This section describes a search for the share of Sn replaced by As that brings the density of states near the Fermi level of Si2Sn (C2/m) to 0.278 states/eV per atom, within 0.006 states/eV per atom. All runs use PBEsol in the unnamed plane-wave code. Runs can be carried out at 0, 8.33, 12.5 and 25 % only.

The search begins at 12.5 %, where the result is 0.210 states/eV per atom. The value falls short of the target, but one run alone does not indicate the direction of change. A second calculation at 8.33 % gives 0.177 states/eV per atom. Fitting a straight line to the two most recent runs gives an estimate of about 21.1 %. The nearest setting that can be used is 25 %, where the result is 0.279 states/eV per atom. The run at 25 % gives 0.279 states/eV per atom, which satisfies the target of 0.278 states/eV per atom. The search is complete after three runs.